At which biaxial strain in the (001) plane does the volume per atom of Sc3Ga2N5 (C2/m) come to 10.49 Å³, within 0.01 Å³? We answer this with PBEsol runs in VASP. The setup allows runs at -2.25, -1.5, -0.75 and 0 % and at no other settings.

First run at 0 %: 10.58 Å³. The value so far is too high. Since stretching a crystal usually gives it more volume, the next run moves to -0.75 %, which gives 10.49 Å³. The result falls within the tolerance, and the search ends.